## Finding a wanted ionisation energy among films with (100) faces

Here we go through 11 films with (100) faces, calculating the ionisation energy of one at a time with MS2 in GPAW, until one reaches 5.0 eV within 0.1 eV. All calculations start from structures relaxed with PBEsol. Here are the band gaps of the candidates, from calculations done before.

| candidate | crystal structure | film | band gap (eV) |
|---|---|---|---|
| SiO2(100) | rutile | 10.5 Å | 5.26 |
| ZrTiO4(100) | C2/m | 12.1 Å | 3.47 |
| GeTe(100) | – | 12 Å, Ge at the surface | 0.44 |
| LaCuTeO(100) | P4/nmm | 8.3 Å | 1.20 |
| RbAuS(100) | – | 10 Å, Au at the surface | 2.24 |
| AlGa2As2N(100) | I-4m2 | 3.7 Å | 0.63 |
| Sc2O3(100) | C2/m | 11.3 Å | 4.22 |
| ZnO(100) | P4_2/mnm | 11.0 Å | 0.99 |
| Al4GaP5(100) | I-4 | 13.0 Å | 1.08 |
| Ga3AsP2(100) | I-4m2 | 7.8 Å | 1.24 |
| Rb3Tl2AuS3(100) | – | 10 Å, Tl at the surface | 0.23 |

For films with (100) faces, earlier results suggest that the band gap and the ionisation energy tend to rise together. That helps in choosing which candidate to try.

The search begins with ZnO(100). Its calculated ionisation energy is 5.7 eV. Since the value is too high, we move to Rb3Tl2AuS3(100), which has a smaller band gap (0.23 eV). The result is 4.6 eV. A straight line through the last two results puts the target at a band gap of about 0.51 eV. Of the crystals left, GeTe(100) comes nearest, at 0.44 eV, and gives 4.2 eV. This goes against the rule of thumb, since GeTe(100) moved away from the target. The band gap is clearly not the only factor, and the search goes on. We need a higher value, so we choose AlGa2As2N(100) with its larger band gap of 0.63 eV. It gives 5.0 eV. The search ends here, since this crystal is the one sought.